**Which of the crystals that contain platinum has the volume per atom we want**

Which of these 14 crystals that contain platinum has a volume per atom of 12.93 Å³, within 0.10 Å³? We find out by running MACE-MPA-0 in MACE 0.3.16 on one candidate at a time. We start with what we have, the mean atomic mass of every candidate:

| candidate | structure | mean atomic mass (u) |
|---|---|---|
| CoNiPt | P3m1 | 104.2 |
| MnPt5 | Cmmm | 171.7 |
| PdPt | R-3m | 150.8 |
| PdPt3Si2Ge2 | Pm | 111.6 |
| PtRuRe2Si2 | Pmn2_1 | 120.8 |
| Co3Ni2Pt3 | R3m | 109.9 |
| Pt2Ir2Si3Ge | Pm | 116.4 |
| Al2Pt9Ge | P4/mmm | 156.9 |
| AgPt | Pm | 151.5 |
| FeNiPt | P3m1 | 103.2 |
| Al8Cu2PtRh | C222 | 53.4 |
| CoNi2PtRu4 | P4/mmm | 97.0 |
| HgPd2Pt | C2/m | 152.1 |
| MnNi2Pt | Cmmm | 91.9 |

Earlier results for crystals that contain platinum show that those with a higher mean atomic mass mostly have a larger volume per atom. We use that to pick which candidate to try.

We start with FeNiPt, and its volume per atom comes out at 13.24 Å³. The result is above the target, so we go for a lower mean atomic mass. With CoNi2PtRu4, at 97.0 u, we get 13.06 Å³. Too high. We move to a lower mean atomic mass and take MnNi2Pt, whose mean atomic mass is 91.9 u. It gives 12.98 Å³. This crystal meets 12.93 Å³, and we need to look no further.